## Data on BaSnSO2 (P4/mmm): lattice parameter a versus pressure

This section follows a search for the pressure that brings the lattice parameter a of BaSnSO2 (P4/mmm) to 4.1937 Å, with a tolerance of 0.0030 Å, based on PBEsol runs in Quantum ESPRESSO 7.5. Runs are available at 0, 1.5, 3 and 6 GPa and at no other settings, which means the setting in question can only be one of these.

Starting at 6 GPa, the calculation gives 4.1641 Å.

It is known that pressure usually shortens the lattice parameters. With the current value too low, this pointed the search toward 3 GPa, and the run there gave 4.1936 Å.

Since the value is within the tolerance, the search ends at this run, having used two runs in total.